I searched for the biaxial strain in the (001) plane at which the volume per atom of NiPd3Si2Ge2 (Pm) is 15.47 Å³, give or take 0.02 Å³, using PBE in CP2K. Only -1, 0, +1 and +2 % are available as settings for these runs.

First I tried -1 % and got 15.19 Å³. With the current value too low, and given that stretching a crystal usually gives it more volume, the sensible next step was +1 %. It produced 15.47 Å³. The target is met at +1 %, with 15.47 Å³, and the search took two runs.